In this search, the setting that changes is the pressure, and the goal is a density of 20.6 g/cm³ for Au (fcc), within 0.1 g/cm³. All runs use PBEsol in SIESTA 5.4.2. It helps to keep in mind that the calculations cover just 0, 4, 8 and 16 GPa, and nothing beyond these settings.

We begin at 0 GPa, which gives 19.2 g/cm³.

It is known that pressure raises the density. Because the result obtained so far is too low, the next run uses 8 GPa, and it yields 19.9 g/cm³.

A straight line through the last two runs reaches the target at about 16.0 GPa. The nearest available setting is 16 GPa, which gives 20.6 g/cm³.

With this, the target of 20.6 g/cm³ is met within the tolerance, and no further runs are needed.